Candidates are 15 crystals that contain gallium. Want minimum direct gap at 1.57 eV, within 0.09 eV. SCAN in VASP, one at a time. Crystal structures: relaxed with PBEsol first. The values here were calculated on those. Mean atomic mass for all candidates, known beforehand:

```
candidate    structure  mean atomic mass (u)
GaIn3N4             Cm                  58.8
Ga2CdTe4           I-4                 108.9
AlGaInAs3         Pmm2                  72.7
GaInSbP           P3m1                  84.3
GaAgO2             R3m                  52.4
GaInO3             R-3                  46.5
Ga2InBP4            Pm                  48.6
ScAlGa2N4        P-42m                  33.4
ScAlGaInS6          R3                  44.9
InGaZnO4           R3m                  44.8
AlGa6As4P3         R3m                  59.9
Ga3In2N5           R3m                  50.9
Al3GaSb2As2       Cmm2                  68.0
ScGaN2            R-3m                  35.7
GaInN2              Cm                  53.1
```

For crystals that contain gallium, a higher mean atomic mass mostly goes with a smaller minimum direct gap. That is from earlier results. We use it to pick the next candidate. Began with AlGaInAs3, which gives 0.72 eV. Under target, so lower mean atomic mass next. Candidate GaInN2, mean atomic mass 53.1 u. Result: 0.77 eV. This is below the target, so a crystal with a lower mean atomic mass is next: ScGaN2, with 35.7 u. It gives 1.68 eV. Too high. Next comes ScAlGaInS6, whose mean atomic mass is higher at 44.9 u. Its result is 2.20 eV. Wrong direction with ScAlGaInS6, despite its mean atomic mass. Keep searching. Over target, so higher mean atomic mass next. Candidate GaAgO2, mean atomic mass 52.4 u. Result: 1.59 eV. This is the one. We stop here.